# Adjusting biaxial strain in the (001) plane to reach a chosen volume per atom in Li2ZnSnSe4 (I-4)

This search looks for the biaxial strain in the (001) plane at which Li2ZnSnSe4 (I-4) reaches a volume per atom of 24.634 Å³, within 0.030 Å³. I ran the calculations with PET-MAD-S 1.6 in UPET 0.3.1. My runs are restricted to a fixed set of settings, namely -1, 0, +1 and +2 %.

Starting point: 0 %, result 24.810 Å³. The value so far is too high. Since stretching a crystal usually gives it more volume, I moved to -1 %, which gave 24.614 Å³. The result lies within the tolerance of the target, so no further runs are needed.